Search among point defects in crystals that contain tin for a specified maximum gap near the Fermi level

This entry records the search for a crystal, among 12 point defects in crystals that contain tin, with a maximum gap near the Fermi level of 1.65 eV, within 0.10 eV. The maximum gap near the Fermi level is calculated with r2SCAN in VASP, one candidate at a time. Earlier calculations provide the distance to the site's neighbours for every candidate, as given in the following table.

\begin{tabular}{lrrr}
\hline
candidate & crystal structure & defect & mean distance to neighbours (Å) \\
\hline
SiGe2SnO8 & C2/m & Ga-doped, cell of 48 atoms & 1.97 \\
ThPdSn & half-Heusler & 12.5\% As & 2.99 \\
ThPtSn & half-Heusler & Hf-doped, cell of 24 atoms & 2.75 \\
SiGe2Sn3N8 & Pm & 6.25\% S & 2.32 \\
HfSnO4 & P-4m2 & Ta-doped, cell of 24 atoms & 2.01 \\
SnS2 & Fd-3m & Li-doped, cell of 24 atoms & 2.65 \\
HfSn3O8 & C222 & 4.17\% N & 2.12 \\
MgCdSn2O6 & R3 & Nb-doped, cell of 40 atoms & 2.02 \\
Cu2ZnSnS4 & I-42m & Y-doped, cell of 32 atoms & 2.58 \\
Sr2ZrSnO6 & I4/m & 16.7\% N & 2.12 \\
SnO2 & – & 7.14\% P, sheet & 2.53 \\
Si5Ge2SnC4 & R3 & Sb-doped, cell of 24 atoms & 2.50 \\
\hline
\end{tabular}

In earlier results for point defects in crystals that contain tin, those with a larger distance to the site's neighbours have, for the most part, a smaller maximum gap near the Fermi level. The selection of candidates takes this into account.

Calculated first, Li-doped SnS2 gives a maximum gap near the Fermi level of 1.28 eV.

Too low. The search turns to SnO2 with 7.14% P, whose distance to the site's neighbours of 2.53 Å is smaller, and finds 1.65 eV.

This lies within the tolerance around the target of 1.65 eV, so this crystal is the one sought. The search required two runs.